# Finding a crystal with a given band gap among crystals that contain silver

Which crystal has a band gap of 1.750 eV, within 0.070 eV? There are 11 crystals that contain silver to choose from. We calculate the band gap for one at a time, with PBEsol in SIESTA. Before these calculations, the structures had been relaxed with HSE06.

The table lists the known mean atomic mass of each candidate.

```
candidate,structure,mean atomic mass (u)
AlAgSe2,I-42d,73.2
AgInTe2,I-42d,119.5
MgAg2SiTe4,I-4,97.3
Zn2AlAgSe4,I-42m,72.7
InAgSeS,R3m,83.4
GaAg2BS4,I-4,53.1
AgSbSeS,R3m,85.2
Zn4AlGaAg2Se8,Amm2,75.4
ZnAg2SiTe4,I-4,102.5
Ag4WMoO8,F-43m,59.9
CdAg2SnS4,Pmn2_1,71.9
```

Among crystals that contain silver, a higher mean atomic mass mostly goes with a smaller band gap. This is known from earlier results, and it guides our choice.

For Zn4AlGaAg2Se8, the first candidate, we get 0.907 eV. The value is below the target. The next candidate should have a lower mean atomic mass. We take GaAg2BS4, whose mean atomic mass is 53.1 u. The result is 1.704 eV. So this is the crystal we wanted. The search took two runs.